We ask at which strain along [010] under uniaxial stress the transverse strain of Al2Ge4O11 (P-1) reaches 0.316 % within 0.030 %, and answer this with rev-vdW-DF2 calculations in VASP. We compute this quantity only at -1, -0.5, +0.5 and +1 %.

A first calculation at +0.5 % gives -0.157 %. So far the value is too low. The known trend that a crystal that is stretched in one direction usually shrinks across it points toward -0.5 %, and the run there produces 0.154 %. A linear estimate from the last two runs puts the target near -1.02 %, so we run at -1 %, the closest available setting, and obtain 0.323 %. The result meets the tolerance, and no further runs are needed.